The strain along [100] under uniaxial stress at which Cu3SbS4 (I-42m) reaches a set volume per atom

The task is to find the strain along [100] under uniaxial stress at which the volume per atom of Cu3SbS4 (I-42m) reaches 19.11 Å³, within 0.01 Å³. Calculations with PBEsol in GPAW answer this. Calculations are available only at -2, -1, 0, +1 and +2 %.

A first calculation at 0 % yields 19.07 Å³. A result that is too low calls for a change of setting. The change is chosen because stretching a crystal usually gives it more volume. +1 % is taken next. It yields 19.11 Å³. This value is close enough to the target. The search is complete.